Adjusting the biaxial strain in the (010) plane until Al3In5N8 (C2/m) has the wanted volume per atom

For Al3In5N8 (C2/m), I look for the biaxial strain in the (010) plane at which the volume per atom comes to 11.15 Å³, within 0.01 Å³, using PBEsol in VASP 6.6.1. I can run the calculations at -0.5, 0, +0.5 and +1 % and at no other settings.

At 0 %, the first run comes out at 11.00 Å³. So far the value comes out too low. I choose +1 % next because stretching a crystal usually gives it more volume, and it gives 11.15 Å³. That result is close enough to 11.15 Å³, and the search ends after two runs.